# Screening crystals of space group P4mm for a target mean nearest-neighbour distance

The search covers 13 crystals of space group P4mm and looks for a mean nearest-neighbour distance of 2.09 Å, allowing 0.03 Å. Candidates are calculated singly with PET-OMAD-S, using UPET 0.3.1.

The mean atomic mass of every candidate is already known and is listed in the table below.

```
candidate  mean atomic mass (u)
CsLu2AsC                 113.96
Hf2HgN2                  117.12
AgBiO2                    87.21
PbTiO3                    60.61
CoSbS3                    55.37
Cu3Se2                    69.72
SnPbO3                    74.78
Al3NiRhRu                 57.27
Cd2AgCCl                  76.03
Cu3Sn2Bi3                131.87
Ti2Nb2CN3                 41.95
WTeO6                     50.93
CsLuScAsC                 87.95
```

The choice is guided by earlier results for crystals of space group P4mm, where the mean nearest-neighbour distance is mostly larger when the mean atomic mass is higher.

The first calculation, for CoSbS3, yields 2.26 Å. Since the result lies above the target, a crystal with a lower mean atomic mass is taken next: Ti2Nb2CN3, at 41.95 u, which gives 2.11 Å. With this value the crystal meets the requirement, and no further candidates need to be calculated.